For ZnCO3 (R-3c), the pressure is sought that brings the elastic constant C11 to 333 GPa, within 4 GPa, using PBEsol calculations in Quantum ESPRESSO 7.5. No setting other than 0, 2.5, 5 and 10 GPa can be run.

A first calculation at 0 GPa returns 257 GPa. The opening run, at an extreme setting, gave too low a value. That leaves settings on a single side. Next is 2.5 GPa, with a result of 278 GPa.

A straight line through the last two runs reaches the target at about 9.0 GPa. The nearest available setting, 10 GPa, gives 334 GPa. The value falls within the tolerance, and no further runs are needed.

The runs, in the order performed, are as follows.

```
pressure (GPa)  C11 (GPa)
0                     257
2.5                   278
10                    334
```